The static permittivity of SiO2 (rutile) is to be brought to 13.34, with a tolerance of 0.30, by varying the biaxial strain in the (110) plane. All values are obtained from PBEsol calculations in Quantum ESPRESSO. It is assumed that runs are possible at 0, +1.5, +3 and +4.5 % and at no other settings.

The search is begun at 0 %, where 10.91 is found. The value from the first run, made at a limiting setting, is too low. The search is thus confined to one side, and +3 % is tried next, giving 13.51. The result agrees with the target within the tolerance, so the search is stopped after two runs. From interpolation between the runs, the setting for exactly 13.34 is estimated to be about +2.80 %.